Calculations with PBE+D3(BJ) in GPAW, one candidate at a time, should find which of 8 crystals that contain iodine has an elastic constant C12 of 9.70 GPa within 1.00 GPa.

Earlier calculations provide the following values of the volume per atom for the candidates.

| candidate | structure | volume per atom (Å³) |
|---|---|---|
| RhAsI | P3m1 | 22.153 |
| PI3 | R-3 | 35.556 |
| SbI3 | P-31m | 40.511 |
| MgHgI4 | P-4m2 | 39.935 |
| LiI | rock salt | 25.212 |
| KI | rock salt | 42.930 |
| CuI2 | P4/mmm | 37.635 |
| NiICl | R3m | 23.920 |

The choice follows a trend from earlier results for crystals that contain iodine: those with a larger volume per atom mostly have a lower elastic constant C12.

The search starts with KI, whose elastic constant C12 comes out as 2.86 GPa. Since the value is too low, we choose MgHgI4, with a smaller volume per atom of 39.935 Å³. The calculation gives 3.54 GPa. The value falls short, so the search moves to a smaller volume per atom. CuI2, at 37.635 Å³, returns 35.07 GPa. The search ends here without a match. The results so far, together with the rule that guides the search, place the wanted crystal at a volume per atom between 37.635 Å³ and 39.935 Å³, but none of the untried candidates falls in that range. The closest result is that of MgHgI4, at 3.54 GPa.